The goal is to find, among 14 films with (10-10) faces that contain nitrogen, a crystal whose minimum direct gap is 1.525 eV to within 0.080 eV. The minimum direct gap was computed with PBEsol in VASP, candidate by candidate.

These are the mean nearest-neighbour distance values from earlier calculations, one per candidate:

| candidate | crystal structure | film | mean nearest-neighbour distance (Å) |
|---|---|---|---|
| ScGa2N3(10-10) | – | 8 Å, Sc at the surface | 1.95 |
| AlGa5N6(10-10) | P31m | 4.8 Å | 1.86 |
| InN(10-10) | – | 12 Å, In at the surface | 2.11 |
| AlGa2N3(10-10) | – | 8 Å, Al at the surface | 1.85 |
| Al2GaB3N6(10-10) | P31m | 4.3 Å | 1.58 |
| Ga5InN6(10-10) | P31m | 9.7 Å | 1.91 |
| Al5GaN6(10-10) | P31m | 14.1 Å | 1.86 |
| Ga2BN3(10-10) | – | 8 Å, B at the surface | 1.72 |
| AlIn3N4(10-10) | – | 12 Å, Al at the surface | 2.02 |
| Al4As3N(10-10) | – | 14 Å, N at the surface | 2.25 |
| Sc5AlN6(10-10) | P31m | 5.4 Å | 2.01 |
| AlIn5N6(10-10) | P31m | 5.2 Å | 2.01 |
| ScAl2Ga3N6(10-10) | P31m | 14.5 Å | 1.89 |
| GaN(10-10) | wurtzite | 8.3 Å | 1.87 |

The earlier results for films with (10-10) faces that contain nitrogen point to a trend: a larger mean nearest-neighbour distance mostly goes along with a smaller minimum direct gap. That's what guides the choice here.

Starting with Al2GaB3N6(10-10), the calculated minimum direct gap is 1.934 eV.

That's above the target. Next is Ga2BN3(10-10), whose mean nearest-neighbour distance is larger at 1.72 Å, and it gives 2.073 eV.

Ga2BN3(10-10) went in the opposite direction to what the mean nearest-neighbour distance suggested, so the mean nearest-neighbour distance is only a rough guide. Since the result is above the target, I picked a crystal with a larger mean nearest-neighbour distance, AlGa2N3(10-10) with 1.85 Å, and got 1.890 eV.

A straight-line fit to the last two points suggests a mean nearest-neighbour distance of about 2.11 Å. That makes InN(10-10) (2.11 Å) the best remaining pick, and it comes out at 0.216 eV.

The linear estimate from the last two results is a mean nearest-neighbour distance of about 1.91 Å. Ga5InN6(10-10) comes closest among those left, with 1.91 Å, and gives 1.501 eV.

It's within the tolerance, so this is the one. Total: five runs.